For Co3Ru2Si10 (R-3m), the pressure is varied until the mean nearest-neighbour distance reaches 2.306 Å, within 0.002 Å. Each value comes from PBEsol in VASP. Settings available for runs: 0, 2.5, 5, 7.5 and 10 GPa. Intermediate values are not covered.

A first run at 2.5 GPa yields 2.315 Å. The current result is too high, and pressure usually brings the atoms closer together. The search therefore moves to 5 GPa and obtains 2.306 Å. With this result inside the tolerance, the search is complete.